Search of crystals of space group R3 by band gap

The candidates are 10 crystals of space group R3. The goal is a band gap of 1.76 eV, within 0.20 eV. We calculate the band gap of one candidate after another, with MS2 in VASP. The crystal structures were relaxed beforehand with a different method, PBEsol. Each candidate's mean atomic mass is known in advance. It is given below.

| candidate | mean atomic mass (u) |
|---|---|
| Mg2HfTiO6 | 37.1 |
| Mg2ZrTiO6 | 28.4 |
| Y2ScAlO6 | 34.6 |
| Zr3Hf3C2N2 | 86.1 |
| Sc2AlGaO6 | 28.3 |
| Mg2TiSiO6 | 22.1 |
| Li2NbBiO6 | 41.2 |
| In2CdGeO6 | 51.1 |
| Os4Si3Ge | 114.7 |
| ScAlGaInSe6 | 73.0 |

Earlier results for crystals of space group R3 help here. In these, the band gap is mostly smaller when the mean atomic mass is higher. We begin with Mg2HfTiO6 and get 4.23 eV. That is too high. So a crystal with a higher mean atomic mass is next: ScAlGaInSe6, with 73.0 u. It gives 1.24 eV. The value is too low. A lower mean atomic mass should help, so we try In2CdGeO6 (51.1 u). It gives 1.23 eV. In2CdGeO6 went the wrong way, against the rule of thumb. The mean atomic mass alone does not decide the result. We continue. With the result too low, the search turns to a lower mean atomic mass. Li2NbBiO6, with 41.2 u, gives 1.76 eV. This crystal matches the target. The search ends.